# Target band gap in crystals that contain lanthanum

The aim is to find which of 9 crystals that contain lanthanum has a band gap of 2.365 eV, within 0.200 eV. The band gap is calculated for one candidate at a time with MS2 in GPAW 26.7.0. All structures had previously been relaxed with r2SCAN. Known values of mean atomic mass for all candidates are listed here.

| candidate | mean atomic mass (u) |
|---|---|
| LaHg (CsCl type) | 169.8 |
| LaTaO4 (P-4m2) | 64.0 |
| La2Ti2O7 (Fd-3m) | 44.1 |
| LaAlO3 (cubic perovskite) | 42.8 |
| LaMg (CsCl type) | 81.6 |
| LaZn (CsCl type) | 102.1 |
| NaLaHf2O6 (Amm2) | 61.5 |
| NaLaHf2O6 (I-42m) | 61.5 |
| La2Ga8Co (P4/mmm) | 81.3 |

The candidates are crystals that contain lanthanum. For such crystals that contain lanthanum, earlier results link a higher mean atomic mass with a smaller band gap in most cases. The choice relies on this link.

Starting with La2Ga8Co, the result is 0.000 eV.

The result is too low, so the next candidate has a lower mean atomic mass: LaAlO3, at 42.8 u. It gives 3.674 eV.

Above target. Next is NaLaHf2O6 (Amm2), chosen for its higher mean atomic mass (61.5 u), with the result 3.966 eV.

For NaLaHf2O6 (Amm2), the result departs from the rule of thumb and moves away from the target. Factors besides mean atomic mass play a role here. The search proceeds. To bring the value down, LaTaO4 is calculated next, with a higher mean atomic mass of 64.0 u. It yields 2.272 eV.

This crystal is the one that was looked for, and the search ends here.